Which of 11 crystals of space group Cmmm that contain palladium has a transverse speed of sound of 2.50 km/s, within 0.03 km/s? The transverse speed of sound is calculated for one candidate at a time with EAM in LAMMPS.

Known values of mean atomic mass for the candidates are as follows.

\begin{tabular}{lr}
\hline
candidate & mean atomic mass (u) \\
\hline
Co2PdPt & 104.84 \\
Fe2PdPt & 103.30 \\
AgPd3 & 106.78 \\
Ni3Pd & 70.62 \\
Fe2Ni9Pd & 62.20 \\
AuPd3 & 129.06 \\
Fe4Co3Pd & 63.32 \\
CoNiPd2 & 82.62 \\
Fe2CoPd & 69.26 \\
FeCoPd2 & 81.90 \\
Co2NiPd & 70.74 \\
\hline
\end{tabular}

Candidates are selected according to a trend among crystals of space group Cmmm that contain palladium: earlier results show that a higher mean atomic mass mostly goes with a lower transverse speed of sound. The first candidate, Fe2PdPt, gives a transverse speed of sound of 2.10 km/s. Since the value is too low, Co2NiPd follows, with its lower mean atomic mass of 70.74 u. The result is 2.47 km/s. This crystal is therefore the one sought, and the search ends.